Calculations with PBEsol in VASP are used to find out which biaxial strain in the (100) plane brings the density of Si3Sn2 (Imm2) to 4.29 g/cm³, to within 0.01 g/cm³. It should be kept in mind that runs are possible only at -1, -0.5, 0, +0.5 and +1 %.

A first run is made at 0 %, and it gives 4.23 g/cm³.
Because stretching a crystal usually lowers its density, and the value at this point is too low, it makes sense to move to -1 %. This run gave 4.29 g/cm³.
Since this lies within the tolerance, no further runs are needed.